For W5Mo2 (Fmmm), we seek the strain along [010] under uniaxial stress that yields a volume per atom of 15.99 Å³ to within 0.01 Å³, by means of EAM calculations in LAMMPS 22 Jul 2025. The search is restricted to the discrete settings 0, +1.2, +2.4 and +3.6 %.

Starting at 0 %, we obtain 15.81 Å³.

The present value is too low. Because stretching a crystal usually gives it more volume, the appropriate next setting is +1.2 %, and this yields 15.89 Å³.

A linear estimate from the two latest runs gives approximately +2.7 %. Running at the nearest available setting, +2.4 %, yields 15.98 Å³.

The result agrees with 15.99 Å³ to within the tolerance, so the search ends here, after three runs in total.